Of 10 tin-doped crystals that contain nitrogen, the one whose maximum gap near the Fermi level equals 3.678 eV to within 0.070 eV is to be identified. Calculations are done singly, with PBEsol using the unnamed code. From previous calculations, the following values of the change in volume per atom are known for the candidates.

<table>
<tr><th>candidate</th><th>crystal structure</th><th>defect</th><th>change in volume (%)</th></tr>
<tr><td>AlAsN2O</td><td>Cc</td><td>Sn-doped, cell of 30 atoms</td><td>3.24</td></tr>
<tr><td>Mg2TaN3</td><td>C2/m</td><td>Sn-doped, cell of 36 atoms</td><td>1.06</td></tr>
<tr><td>CuPN2</td><td>I-42d</td><td>Sn-doped, cell of 40 atoms</td><td>3.63</td></tr>
<tr><td>Si2CN4</td><td>Aea2</td><td>Sn-doped, cell of 28 atoms</td><td>-2.97</td></tr>
<tr><td>YSc2InN4</td><td>I-4m2</td><td>Sn-doped, −0.75% biaxial strain in the (001) plane, cell of 40 atoms</td><td>-0.30</td></tr>
<tr><td>Si3N4</td><td>P31c</td><td>Sn-doped, cell of 28 atoms</td><td>4.20</td></tr>
<tr><td>Zn2PN3</td><td>Cmc2_1</td><td>Sn-doped, cell of 36 atoms</td><td>3.96</td></tr>
<tr><td>Y3InN4</td><td>I4/mmm</td><td>Sn-doped, cell of 32 atoms</td><td>0.36</td></tr>
<tr><td>Sc2GaInN4</td><td>R-3m</td><td>Sn-doped, cell of 32 atoms</td><td>1.62</td></tr>
<tr><td>MgGeN2</td><td>Pna2_1</td><td>Sn-doped, cell of 32 atoms</td><td>2.15</td></tr>
</table>

Earlier results for tin-doped crystals that contain nitrogen show that those with a larger change in volume per atom mostly have a larger maximum gap near the Fermi level. This trend guides the choice of candidates here.

For Sn-doped MgGeN2, the first candidate, the calculation gave 2.442 eV. Too low. Following the rule of thumb, Sn-doped Si3N4 was chosen next for its larger change in volume per atom of 4.20 %, and it gave 3.695 eV. This identifies the crystal in question, and no further candidates were examined.